# Matching a prescribed defect formation energy within a set of selenium interstitials

The question is which of 8 selenium interstitials has a defect formation energy of 1.8 eV, within 0.1 eV. I calculate the defect formation energy for one candidate at a time with SevenNet-l3i5 in SevenNet. From earlier calculations I already have the maximum shift of a host atom for every candidate:

| candidate | crystal structure | defect | max. shift of a host atom (Å) |
|---|---|---|---|
| Zn3Hg2Se5 | Imm2 | Se interstitial, cell of 31 atoms | 1.281 |
| Bi2SeO2 | I4/mmm | Se interstitial, cell of 26 atoms | 1.103 |
| Zn3Cd2SeS4 | R3m | Se interstitial, cell of 41 atoms | 1.244 |
| RuTeSe | Pmn2_1 | Se interstitial, cell of 25 atoms | 1.188 |
| InAgSe2O8 | C2/m | Se interstitial, cell of 37 atoms | 1.316 |
| Zn5Se2S3 | R3m | Se interstitial, cell of 31 atoms | 1.296 |
| Ba3Se2S | P-6m2 | Se interstitial, cell of 37 atoms | 1.319 |
| Zr2Sn2SeS7 | Cm | Se interstitial, cell of 25 atoms | 1.730 |

Guide for the search: among selenium interstitials, earlier results show that a larger maximum shift of a host atom mostly comes with a lower defect formation energy. I begin with the Se interstitial in Zn3Cd2SeS4 and obtain a defect formation energy of 1.6 eV. With the result below the target, I go to a smaller maximum shift of a host atom and calculate the Se interstitial in RuTeSe (1.188 Å). It gives 1.7 eV. This is the crystal sought. The search is complete.